# Strain along [100] under uniaxial stress as a control parameter for the density of Co2SiGe (Pmc2_1)

Calculations at the PBE level with GPAW were used to find the strain along [100] under uniaxial stress for which the density of Co2SiGe (Pmc2_1) equals 7.242 g/cm³ to within 0.004 g/cm³. Only the settings -1.6, -0.8, 0, +0.8 and +1.6 % could be sampled in the calculations.

The first calculation, performed at 0 %, yielded 7.261 g/cm³.

The value obtained so far was too high. Since stretching a crystal usually lowers its density, the search moved to +0.8 %, which gave 7.241 g/cm³. The deviation from the target of 7.242 g/cm³ is smaller than the tolerance, and the search was stopped at this point.